We want the share of Se replaced by S at which WMoSe4 (single layer) has a band gap of 2.00 eV, to within 0.02 eV, and we find it with GLLB-SC calculations in GPAW 26.7.0. These calculations start from structures that had already been relaxed with another method, r2SCAN. Only 0, 25, 50, 75 and 100 % are available as settings for the runs.

We start at 25 % and get 2.09 eV. That lies above the target. To see which way to go, a second run is made at 75 %, and it gives 2.26 eV.

That step went the wrong way, so the next run is on the other side, at 0 %. It gives 1.99 eV. With this result inside the tolerance, the search is complete after three runs.